The question is which of 15 crystals that contain indium has a Young's modulus of 220 GPa, within 10 GPa. The Young's modulus is calculated for one candidate at a time, with PET-OMAD-S in UPET. The following table lists the formation energy of the candidates. Each value is taken from earlier calculations.

| candidate | structure | formation energy (eV/atom) |
|---|---|---|
| In5As4P | R3m | -0.1947 |
| AlIn6Sb7 | R3m | -0.0747 |
| In2B2Sb3P | P3m1 | 0.2755 |
| ZnIn4P4S | R3m | -0.2923 |
| AlGa2In2Sb5 | R3m | -0.0857 |
| YSc3InN5 | R3m | -1.5636 |
| Al2Ga2InAs5 | R3m | -0.3182 |
| Ga2InBi3 | P3m1 | 0.0665 |
| In3AsP2 | Imm2 | -0.1998 |
| AlIn3Sb2P2 | Amm2 | -0.1341 |
| YSc4InN6 | C2/m | -1.6464 |
| YIn2N3 | P-3m1 | -0.5291 |
| InPd2P | Pmn2_1 | -0.5048 |
| Al2Ga2InAs5 | I-4m2 | -0.3241 |
| Al3InSb4 | R3m | -0.0965 |

We use a rule from earlier results for crystals that contain indium. In these crystals, the Young's modulus mostly falls as the formation energy rises. So a higher formation energy points to a lower Young's modulus. We start with ZnIn4P4S. The calculation gives 79 GPa. This is below the target. A lower formation energy should help. YSc3InN5 has a formation energy of -1.5636 eV/atom, and its result is 301 GPa. The result is too high. The search moves to a higher formation energy. The next candidate is YIn2N3, at -0.5291 eV/atom. It yields 222 GPa. This crystal meets the target within the tolerance. No further candidates are needed.